The goal is to find the thickness of a film with (101) faces that gives TiO2 (I4_1/amd) a band gap of 2.36 eV, within 0.04 eV. Calculations with PBEsol in the unnamed plane-wave code are used for this. The set of possible settings is 3.5, 7, 10.5 and 14 Å, and no others can be run.

I started at 3.5 Å. This gives 3.10 eV. A value above the target at the end of the range leaves only one direction open. The run with 7 Å comes next and gives 2.82 eV. The last step was in the right direction. More of the same change is needed. The run at 14 Å gives 2.38 eV. The result matches 2.36 eV within the tolerance. So the search stops after three runs.

The table below lists all runs described above, in the order they were made.

| thickness (Å) | band gap (eV) |
|---|---|
| 3.5 | 3.10 |
| 7 | 2.82 |
| 14 | 2.38 |